Using sX-LDA in VASP 6.6.1, candidates from 12 crystals that contain silicon are calculated in turn to find a band gap of 3.7 eV, within 0.1 eV. Geometries come from an earlier relaxation with r2SCAN. For guidance, the known mean atomic mass of all candidates:

\begin{tabular}{lrr}
\hline
candidate & structure & mean atomic mass (u) \\
\hline
WSiC2 & R3m & 59.0 \\
Cu6SiO8 & F-43m & 35.8 \\
SiPb6O8 & F-43m & 93.3 \\
TiSiO4 & I-4m2 & 23.3 \\
SiGe6O8 & F-43m & 39.5 \\
SiSn6O8 & F-43m & 57.9 \\
InCuSi2O6 & R3 & 33.1 \\
Si5Ge6Sn & P3m1 & 57.9 \\
NiPd2RuSi4 & Pm & 60.6 \\
SiBPN4 & R3 & 18.0 \\
CoPt2W2Si4 & P3m1 & 103.2 \\
SiSnPb2P4 & I-4 & 85.6 \\
\hline
\end{tabular}

Earlier results for crystals that contain silicon show that those with a higher mean atomic mass mostly have a smaller band gap. This guides the choice.

A first calculation for SiGe6O8 gives 3.0 eV.

That is below the target, so the next candidate should have a lower mean atomic mass: InCuSi2O6, whose mean atomic mass is 33.1 u. It gives 2.8 eV.

Against the rule of thumb, InCuSi2O6 moved the result away from the target. So the mean atomic mass is not the only factor. Searching on. Since the value is too low, SiBPN4 is tried next for its lower mean atomic mass of 18.0 u. It gives 5.3 eV.

Linear estimate from the last two results: a mean atomic mass of about 27.7 u. Next is TiSiO4 (23.3 u), the closest left, with 3.6 eV.

This is the crystal sought, and the search ends.